### Choosing the strain along [100] under uniaxial stress for a target density in Cs2AgBiBr6 (P4/mmm)

Our goal here: a density of 4.822 g/cm³ for Cs2AgBiBr6 (P4/mmm), within 0.006 g/cm³, by choosing the right strain along [100] under uniaxial stress. All runs are done with PET-OMAD-S in UPET. The settings we are able to run are 0, +1.5, +3 and +4.5 %, and no others.

We start at +4.5 % and get 4.745 g/cm³. We know that stretching a crystal usually lowers its density. With the current value too low, that points towards +3 %, and the run there gives 4.787 g/cm³.

A linear estimate from the last two runs points to about +1.7 %. We take +1.5 %, the closest available setting, and get 4.825 g/cm³. That is close enough to 4.822 g/cm³, and the search ends after three runs.

For reference, here are all of the runs in the order they were carried out.

| strain (%) | density (g/cm³) |
|---|---|
| 4.5 | 4.745 |
| 3 | 4.787 |
| 1.5 | 4.825 |